One at a time, 11 crystals that contain copper are examined with LAK in VASP 6.6.1 to find a crystal whose density comes to 4.401 g/cm³, within 0.200 g/cm³.

The table below gives the known mean atomic mass of every candidate.

```json
[
  {"candidate": "AlCu", "structure": "R-3m", "mean atomic mass (u)": 45},
  {"candidate": "Al2CuIr", "structure": "P4/mmm", "mean atomic mass (u)": 77},
  {"candidate": "CuBiO2", "structure": "Immm", "mean atomic mass (u)": 76},
  {"candidate": "NiCu", "structure": "R-3m", "mean atomic mass (u)": 61},
  {"candidate": "Hf2Cu", "structure": "I4/mmm", "mean atomic mass (u)": 140},
  {"candidate": "YCuS2", "structure": "P-4m2", "mean atomic mass (u)": 54},
  {"candidate": "CuInS2", "structure": "P-4m2", "mean atomic mass (u)": 61},
  {"candidate": "TiCu2AgMo", "structure": "I4mm", "mean atomic mass (u)": 76},
  {"candidate": "Sr2CuWO6", "structure": "I4/m", "mean atomic mass (u)": 52},
  {"candidate": "Mg3CuO4", "structure": "Pm-3m", "mean atomic mass (u)": 25},
  {"candidate": "TaCuN2", "structure": "R-3m", "mean atomic mass (u)": 68}
]
```

The choice of candidates is guided by a trend seen in earlier results for crystals that contain copper, in which a higher mean atomic mass is mostly accompanied by a higher density.

Beginning with Sr2CuWO6, the density is found to be 6.737 g/cm³. The last result lies above the target, which points to a crystal with a lower mean atomic mass. Mg3CuO4, at 25 u, produces 4.448 g/cm³. This crystal is therefore the one sought, and the search ends here.